Candidates among crystals of space group P4/mmm that contain oxygen with a prescribed mean nearest-neighbour distance

Which of 9 crystals of space group P4/mmm that contain oxygen has a mean nearest-neighbour distance of 2.4153 Å, within 0.0200 Å? The mean nearest-neighbour distance is calculated for one candidate at a time, with r2SCAN+D3(BJ) in the unnamed code. Known values of the mean atomic mass for the candidates are given in the following table.

\begin{tabular}{lr}
\hline
candidate & mean atomic mass (u) \\
\hline
AlAgO2 & 41.7 \\
GaAgO2 & 52.4 \\
BaSnSeO2 & 73.4 \\
LaTi2CuO6 & 39.4 \\
SrZrAl2O6 & 32.9 \\
BaSnTeO2 & 83.1 \\
LaTi2AuO6 & 52.8 \\
InAgO2 & 63.7 \\
Ba2HfTiO6 & 59.7 \\
\hline
\end{tabular}

For crystals of space group P4/mmm that contain oxygen, earlier results indicate that the mean atomic mass and the mean nearest-neighbour distance mostly rise together. Candidates were therefore chosen on this basis.

First, LaTi2AuO6 is calculated, giving a mean nearest-neighbour distance of 2.0842 Å. Since the value is too low, a candidate with a higher mean atomic mass is chosen. BaSnTeO2 (83.1 u) gives 2.5109 Å. A straight line through the last two results puts the target at a mean atomic mass of about 76.3 u. Of the remaining candidates, BaSnSeO2 comes closest with 73.4 u, and it gives 2.4087 Å. The target 2.4153 Å is thereby met, so this crystal was taken as the one looked for.